Which thickness of a film with (0001) faces brings the minimum direct gap of SiO2 (P3_121) to 3.612 eV? We accept results within 0.009 eV. Each run is done with VASP 6.6.1 at the PBEsol level. The list of possible settings is fixed: 5.5, 7.3, 9.1 and 10.9 Å. Runs at other settings are not possible.

The first run, at 10.9 Å, gives 3.764 eV. Run one sat at the edge of the available settings. The value it gave was too high. So the search can only move one way from here. Next up is 7.3 Å, which gives 3.607 eV. That is close enough to 3.612 eV. We stop after two runs.